### Screening of crystals that contain tantalum for a chosen mean nearest-neighbour distance

To find which of 8 crystals that contain tantalum has a mean nearest-neighbour distance of 2.593 Å within 0.020 Å, I calculated the candidates one by one using UPET at the PET-OMat-S level.

The search draws on the known mean atomic mass of each candidate, given in this table.

| candidate | structure | mean atomic mass (u) |
|---|---|---|
| Ta2O5 | I4/mmm | 63.13 |
| ZrTaCoSi2 | I-4m2 | 77.46 |
| HfTa2Si4Ge2 | C222 | 88.67 |
| Na3TaNb2O9 | P-3m1 | 38.65 |
| ZrTaNb4N6 | C2/m | 60.65 |
| TaCo2Cu | P3m1 | 90.59 |
| Ta2As3P | Cm | 102.94 |
| Li2TaNbO6 | Fm-3m | 38.37 |

Earlier results for crystals that contain tantalum show that those with a higher mean atomic mass mostly have a larger mean nearest-neighbour distance, and I used this to guide the choice. I began with Li2TaNbO6, which gave 2.147 Å. The value was too low. HfTa2Si4Ge2 has a higher mean atomic mass (88.67 u) and gave 2.605 Å. With this result inside the tolerance, this crystal is the one sought, found after two runs.